The question is which of 10 crystals of three elements reaches a minimum direct gap of 0.50 eV, with a tolerance of 0.09 eV. Candidates are calculated individually with WC in ABINIT 10.8.3. All structures had previously been relaxed with HSE06.

Known values of mean atomic mass for all candidates are listed here.

```
candidate,mean atomic mass (u)
GaAgTe2 (I-42d),108
SrCu2O2 (I4_1/amd),49
AlInAs2 (P3m1),73
InAlSb2 (P3m1),96
Si2N2O (Cmc2_1),20
InAlN2 (P3m1),42
GaCuS2 (R-3m),49
AuIrTe2 (R-3m),161
SrB2C2 (I4/mcm),27
KNbO3 (P4mm),36
```

The candidates are crystals of three elements. For such crystals of three elements, earlier results link a higher mean atomic mass with a smaller minimum direct gap in most cases. The choice relies on this link.

The first candidate is KNbO3, with a minimum direct gap of 2.50 eV. Above target. Next is InAlSb2, chosen for its higher mean atomic mass (96 u), with the result 0.32 eV. To bring the value up, SrCu2O2 is calculated next, with a lower mean atomic mass of 49 u. It yields 1.75 eV. To bring the value down, AlInAs2 is calculated next, with a higher mean atomic mass of 73 u. It yields 0.46 eV. The calculation for AlInAs2 gives 0.46 eV, which meets the target of 0.50 eV after four runs.